Using GPAW at the MS2 level, we calculate the minimum direct gap of 14 crystals that contain silicon one at a time until a value of 3.8 eV, within 0.1 eV, is found. The calculations employ structures relaxed in advance with r2SCAN. Each candidate is listed below together with its mean atomic mass, which is known beforehand.

```json
[
  {"candidate": "LuYSi2O7", "structure": "C2", "mean atomic mass (u)": 39.3},
  {"candidate": "VCoSi", "structure": "half-Heusler", "mean atomic mass (u)": 46.0},
  {"candidate": "Si3Ge5", "structure": "Cm", "mean atomic mass (u)": 55.9},
  {"candidate": "Si3P4", "structure": "P-43m", "mean atomic mass (u)": 29.7},
  {"candidate": "TiSiC2", "structure": "P-4m2", "mean atomic mass (u)": 25.0},
  {"candidate": "SiGe", "structure": "P3m1", "mean atomic mass (u)": 50.4},
  {"candidate": "SiGe", "structure": "R-3m", "mean atomic mass (u)": 50.4},
  {"candidate": "CdSiSbAs", "structure": "I2_12_12_1", "mean atomic mass (u)": 84.3},
  {"candidate": "SiGeN2O", "structure": "P2_1", "mean atomic mass (u)": 28.9},
  {"candidate": "Hf2SiPbO8", "structure": "Pm", "mean atomic mass (u)": 60.0},
  {"candidate": "SiC5", "structure": "P3m1", "mean atomic mass (u)": 14.7},
  {"candidate": "SiGeO4", "structure": "Cmmm", "mean atomic mass (u)": 27.5},
  {"candidate": "Si5Sn", "structure": "P-6m2", "mean atomic mass (u)": 43.2},
  {"candidate": "SiGe3", "structure": "P6_3mc", "mean atomic mass (u)": 61.5}
]
```

The choice of candidates is guided by the observation, from earlier results for crystals that contain silicon, that a higher mean atomic mass tends to coincide with a smaller minimum direct gap.

1. The first candidate, SiGe (R-3m), gives a minimum direct gap of 1.0 eV.
2. The result is below the target, so TiSiC2, with a lower mean atomic mass of 25.0 u, is calculated next and gives 0.8 eV.
3. Contrary to expectation, TiSiC2 takes the result further from the target. The mean atomic mass is thus not all that matters, and the search proceeds. Since the result lies below the target, the next candidate should have a lower mean atomic mass. The choice is SiC5 (14.7 u), giving 3.8 eV.

Agreement with 3.8 eV is achieved within the tolerance, identifying this crystal as the one sought.